Candidates: 9 crystals of space group Cmc2_1. Wanted: a band gap of 5.56 eV, tolerance 0.20 eV. The band gap is computed candidate by candidate with PBE+D3(BJ) in VASP.

The volume per atom of each candidate is known from earlier calculations. The table below lists them.

```
candidate,volume per atom (Å³)
AlHO2,8.0
SiP,19.6
ZrPbTe4,31.2
SeS3,21.1
H2O,9.6
MoTeC,16.7
In2Te5,33.5
HfGeTe4,28.1
BrF3,17.0
```

Earlier results for crystals of space group Cmc2_1 show a trend. Those with a larger volume per atom mostly have a smaller band gap. This guides the choice of the next candidate.

Candidate 1 is HfGeTe4. The calculated band gap is 0.17 eV. That is too low. Next comes a crystal with a smaller volume per atom: AlHO2, at 8.0 Å³. It gives 5.47 eV. The target was 5.56 eV. This crystal meets it. No further candidates are needed.